This section seeks, among 14 crystals of space group P1 that contain oxygen, one whose density is 4.412 g/cm³ within 0.200 g/cm³. Each candidate is calculated in turn with PBEsol in VASP. For all candidates, the known mean atomic mass is given in the following table.

```
candidate      mean atomic mass (u)
Zr3WO8                         48.8
La2B4BrClO8                    35.3
Al3GaPb2O8                     49.5
AlIn7O12                       51.1
NaLi3B4O8                      13.4
K2Li8NbVO10                    19.9
WMoS3O                         65.3
BPO4                           17.6
Mg4Si2GeSnO12                  26.8
ZrHf2SnO8                      57.9
NaLi3VInO6                     25.5
TiSiGe2N4O2                    30.9
GaInP2N4O2                     33.5
TiSiSnO6                       32.3
```

The choice of the next candidate draws on earlier results for crystals of space group P1 that contain oxygen: there, a higher mean atomic mass mostly accompanies a higher density.

1. With K2Li8NbVO10 as the first candidate, the result is 3.120 g/cm³.
2. Since the value is too low, a crystal with a higher mean atomic mass is chosen next. This is TiSiGe2N4O2, with 30.9 u, and it gives 3.670 g/cm³.
3. A straight line through the last two results puts the target at a mean atomic mass of about 45.7 u. Of the candidates left, Zr3WO8 comes nearest at 48.8 u, and it gives 7.171 g/cm³.
4. From a straight line through the last two points, a mean atomic mass of about 34.7 u should meet the target. The nearest candidate left is La2B4BrClO8, at 35.3 u, giving 4.325 g/cm³.

This crystal is therefore the one that was sought.